Out of 9 films that contain germanium, I want one whose ionisation energy comes to 8.004 eV within 0.100 eV. The calculations use optB88-vdW in SIESTA, and I do them for one candidate at a time. Structural relaxation was done separately, with PBEsol, before the calculations reported here.

The candidates and their band gaps, taken from earlier calculations, are listed below.

```
candidate         crystal structure    film  band gap (eV)
Sc2GeTe2Se2(100)               Imm2   5.6 Å          0.635
Si2Ge2SnC(100)                 Imm2   3.6 Å          0.913
Si2GeN4(010)                 P2_1/m   7.4 Å          0.923
SiGeO4(010)                    Cmmm  12.3 Å          2.203
Si2GeC(11-20)                  P3m1   3.5 Å          0.246
GeSnO4(100)                 P-42_1m   4.6 Å          2.317
GeTe(11-20)                     R3m   6.2 Å          0.534
HfGeO4(100)                    Cmmm  13.1 Å          1.101
ZrGeO4(001)                  I4_1/a   7.9 Å          3.811
```

For films that contain germanium, earlier results link a larger band gap to a higher ionisation energy in most cases. That guided which candidate I took. For GeSnO4(100), the first candidate, I get 8.276 eV. Since the result is above the target, I picked a crystal with a smaller band gap: SiGeO4(010), at 2.203 eV. It gives 7.996 eV. The result meets the target value 8.004 eV, so this is the crystal I was looking for.